Tuning the volume per atom of ScAl2InN4 (Pm) by biaxial strain in the (100) plane

This section reports on a search for the biaxial strain in the (100) plane at which ScAl2InN4 (Pm) attains a volume per atom of 12.570 Å³, with a tolerance of 0.007 Å³. All runs use PBEsol in GPAW 26.7.0. Only the settings 0, +0.5, +1 and +1.5 % are open to calculation in the present work.

The initial run was made at 0 % and produced 12.426 Å³. It is established that stretching a crystal usually gives it more volume. Given that the value so far is too low, the next setting to examine is +1 %, and its result is 12.524 Å³. A straight line through the last two runs reaches the target at about +1.47 %. The nearest available setting is +1.5 %, which gave 12.565 Å³. This value agrees with the target of 12.570 Å³ within the tolerance, and the search ends here.